At which thickness of a film with (100) faces does the mean nearest-neighbour distance of Al2Pt (I4/mcm) come to 2.5758 Å, within 0.0020 Å? Calculations with PBE in the unnamed plane-wave code answer this. Only the settings 6.1, 9.1, 12.2 and 15.2 Å are available for this search.

The initial setting is 15.2 Å, and the result is 2.5941 Å. The first result, from a setting at the end of the range, lies above the target. The remaining settings all lie on one side, and the search picks 12.2 Å from them. This run returns 2.5802 Å. The direction is right, the step too small. The next run, at 9.1 Å, gives 2.5745 Å. The value falls within the tolerance of the target, which ends the search.